Which biaxial strain in the plane normal to [001] gives ZrS2 (CdI2 type) a minimum direct gap of 1.48 eV, to within 0.01 eV? This is determined by calculations with r2SCAN+rVV10 in the unnamed code. The available settings are -1.68, 0, +0.15, +0.94, +4.46 and +4.99 %, and runs at any other setting are not possible.

The search begins at 0 %, which gives 1.81 eV. Too high. To find the direction, a second run follows at +0.15 %, giving 1.79 eV. From the last two runs, a linear estimate gives roughly +2.47 %. The closest setting that can be used is +0.94 %. It yields 1.74 eV. The last two results, joined by a straight line, reach the target at about +5.05 %. At +4.99 %, the nearest available setting, the result is 1.48 eV. This matches the target within tolerance. Four runs in total.